We search 11 crystals that contain titanium for a mean nearest-neighbour distance of 2.6771 Å, within 0.0200 Å, calculating one candidate after another with PBEsol in VASP 6.6.1.

The mean atomic mass of each candidate is already known and listed here.

| candidate | structure | mean atomic mass (u) |
|---|---|---|
| Ca2TiRuO6 | P4/mmm | 33 |
| YTi2S4I | P4/mmm | 55 |
| ZrTi2SnO8 | P-4m2 | 36 |
| Ti2NbCN2 | P-3m1 | 38 |
| Ba2SrTi3O9 | Cm | 43 |
| Ba3ZrTi2O9 | Amm2 | 50 |
| Ti4CrN5 | I4/m | 31 |
| Ti2MoSnO8 | Immm | 37 |
| HfTi8 | Amm2 | 62 |
| TiVGe | P4/nmm | 57 |
| BaTi2SnO6 | Imm2 | 45 |

For crystals that contain titanium, earlier results point to a pattern: when the mean atomic mass is higher, the mean nearest-neighbour distance is mostly larger as well. We choose candidates with that in mind.

The first calculation, for Ca2TiRuO6, gives a mean nearest-neighbour distance of 2.0660 Å. That is too low, so the next pick has a higher mean atomic mass: TiVGe, at 57 u. It gives 2.5546 Å. Too low. We move to a higher mean atomic mass and take HfTi8, with 62 u, which gives 2.6791 Å. So this crystal is the one we were looking for.